The aim is to find the strain along [001] under uniaxial stress at which the mean nearest-neighbour distance of Pt8Si7Ge (Pm) reaches 2.420 Å, within 0.001 Å. This is determined by calculations with PBEsol in VASP. Runs can be performed at -3, -2, -1 and 0 %, and at no other setting.

At −2 %, the first run yields 2.416 Å.

It is known that stretching a crystal usually moves its atoms apart. As the value was too low, the search moved to −1 %, and the result was 2.420 Å.

This lies within the tolerance of the target value, and the search ends here.